**Search among crystals of space group Imm2 for a target minimum direct gap**

The question was which of 13 crystals of space group Imm2 has a minimum direct gap of 1.7 eV, within 0.1 eV. We calculated the minimum direct gap for one candidate at a time with PBE in VASP.

Values of volume per atom for all candidates were available from earlier calculations:

| candidate | volume per atom (Å³) |
|---|---|
| Pb5Se2S3 | 28.3 |
| Al2BAs2P | 19.1 |
| Zn4HgTeSe4 | 26.1 |
| YGaInN3 | 12.6 |
| Mg4Zn3O7 | 9.9 |
| Ge3SnSe2S2 | 24.1 |
| Zn5TeSe3S | 24.0 |
| BaCaZr2O6 | 14.3 |
| BaCaTi2O6 | 12.9 |
| BaCaHf2O6 | 14.0 |
| Na2Bi2SeO3 | 21.5 |
| MgCd2O3 | 15.3 |
| Sc3AlInN5 | 11.3 |

For crystals of space group Imm2, earlier results indicated that the minimum direct gap is mostly smaller where the volume per atom is larger. The choice was guided by this.

A first calculation for BaCaHf2O6 gave 4.1 eV.

The value was above the target. We moved to a larger volume per atom and took Zn4HgTeSe4 (26.1 Å³), which gave 0.4 eV.

From a linear estimate through the last two results, the target lay near a volume per atom of 21.8 Å³. Of the candidates left, Na2Bi2SeO3 came closest with 21.5 Å³. It gave 1.7 eV.

Na2Bi2SeO3 met the target with 1.7 eV, after three runs.